The aim is to find the strain along [001] under uniaxial stress at which Hf8N5 (P-4m2) has a mean nearest-neighbour distance of 2.215 Å, within 0.001 Å. Method: PET-OMat-S in UPET 0.3.1. The search is limited to 0, +1.2, +2.4 and +3.6 %, as runs at other settings are not possible.

The search starts at +2.4 %, with a result of 2.232 Å. +1.2 % comes next, because stretching a crystal usually moves its atoms apart and the value so far is too high. It gives 2.228 Å. Right direction, too short a step. The next run goes on to 0 % and gives 2.216 Å. This meets the target of 2.215 Å within the tolerance, and the search ends after three runs.